The minimum direct gap of Ba2TiSnO6 (P4/mmm) depends on the biaxial strain in the (110) plane, and the task is to find the setting at which it equals 2.010 eV within 0.010 eV. All calculations use PBE in VASP. The calculations are possible at the settings -1, -0.5, 0, +0.5 and +1 % and at no others.

The initial run is made at +0.5 % and gives 1.814 eV. The result so far is too low, but with only one point the direction of change is not yet known. A second run at -0.5 % gives 1.974 eV.

The last step went in the right direction but not far enough, so the next run is made further on, at -1 %. It gives 2.010 eV. The value now agrees with the target of 2.010 eV within the tolerance, and the search is complete after three runs.